## Tuning the Debye temperature of ZnS (wurtzite) through the pressure

To find the pressure at which ZnS (wurtzite) attains a Debye temperature of 349 K, within 1 K, we performed a series of PBEsol calculations with VASP. Since runs are possible only at 0, 2.5, 5 and 10 GPa, the answer is restricted to these values.

At 0 GPa, the initial run gives 352 K. With the first run at the edge of the range giving too high a value, the search could continue in one direction only, and the run at 5 GPa then gave 345 K. From a linear estimate through the previous two runs, the target should lie at about 2.1 GPa. The closest setting that can be used is 2.5 GPa, and it gives 349 K. This is close enough to the target of 349 K to fall within the tolerance, which ended the search.